Problem: at which biaxial strain in the (11-20) plane does the mean nearest-neighbour distance of TaAgN2 (R-3m) reach 2.082 Å, within 0.001 Å? We answer this with calculations using PET-MAD-S 1.6 in UPET. The calculations are limited to the settings -0.5, 0, +0.5 and +1 %.

Step 1: run at +0.5 %. The value is 2.101 Å. We have a value that is too high. It is known that stretching a crystal usually moves its atoms apart. That points the search toward -0.5 %. With -0.5 % we obtain 2.083 Å. This is within the tolerance. The search ends here.